At what pressure does ScAl2 (cubic Laves) have a mean nearest-neighbour distance of 2.79 Å, to within 0.01 Å? I find out with calculations in VASP 6.6.1, using PBEsol. I can only run calculations at the following settings: 0, 3, 6 and 9 GPa.

A first calculation at 0 GPa yields 2.82 Å. So far the result is too high. It is known that pressure usually brings the atoms closer together. This points me to 6 GPa, and that run gives 2.76 Å. On a straight line through the last two runs the target lies at about 3.0 GPa, so I go to 3 GPa, the nearest setting on offer. It gives 2.79 Å. This result lies close enough to 2.79 Å, and the search ends after three runs.